This section describes a search for the biaxial strain in the (0001) plane that brings the in-plane stress of SiC (P3m1) to 3.986 GPa, with a tolerance of 0.900 GPa. All runs use CHGNet 0.3.0+D3(BJ) in the chgnet package. No setting other than -2.4, -1.2, +1.2 and +2.4 % can be used in a run.

Starting at +2.4 %, the first result is 8.447 GPa.
The value obtained so far is too high. Since more stretching needs more tensile stress, the next run is made with -1.2 %, which gives -4.853 GPa.
From a linear estimate based on the last two results, the target is expected near +1.2 %. The closest setting that can be used is +1.2 %, where 3.902 GPa is obtained.
This is within the tolerance around the target of 3.986 GPa, and the search is ended after three runs.